We want the strain along [0001] under uniaxial stress at which the c-axis lattice thermal conductivity at 300 K of MgBe2N2 (P-3m1) comes to 27.1 W/(m K), give or take 0.3 W/(m K), and we are finding it with PBEsol in GPAW. Runs are only possible at -1, -0.5, 0 and +0.5 %.

The first run, at -1 %, gives 32.2 W/(m K). A value that is too high from the very end of the range narrows things down to one side. Our next run therefore used 0 %, and it returned 28.7 W/(m K). The linear estimate from the two most recent runs is about +0.46 %, so we went to the nearest available setting, +0.5 %. That gives 27.0 W/(m K). That is within the tolerance, so the search ends here after three runs.